Using B1WC in VASP 6.6.1, we look for the pressure at which Se2C (P4_2/mnm) has a band gap of 2.899 eV, give or take 0.040 eV. For the structures, we relied on a prior relaxation with HSE06+D3. The settings we can compute are limited to 0, 0.5, 1 and 1.5 GPa.

We start at 1.5 GPa, which gives 2.728 eV. A first run at the outermost setting gave a value that was too low. The only way to go from there is toward the other end, so we tried 0.5 GPa next and got 3.133 eV. Drawing a straight line through the last two results puts the target at about 1.08 GPa. We run at 1 GPa, the closest setting available, and get 2.913 eV. That is within the tolerance, so the search stops here.